We want the mean nearest-neighbour distance of Ti2NiPtSi2 (Pmn2_1) to be 2.432 Å, within 0.002 Å, and vary the biaxial strain in the (010) plane to get there. The calculations use PBEsol in Quantum ESPRESSO. Only the following settings can be run: -1.5, -0.75, 0, +0.75 and +1.5 %.

The first run, at 0 %, gives 2.422 Å.

Current value: too low. Because stretching a crystal usually moves its atoms apart, the search moves toward +1.5 %. Result: 2.444 Å.

Drawing a straight line through the last two points puts the target near +0.68 %. We run at +0.75 %, the closest setting, and get 2.433 Å.

This is within the tolerance, so the search stops here.

For reference, here are the runs described above, listed in the order they were done.

| strain (%) | mean nearest-neighbour distance (Å) |
|---|---|
| 0 | 2.422 |
| 1.5 | 2.444 |
| 0.75 | 2.433 |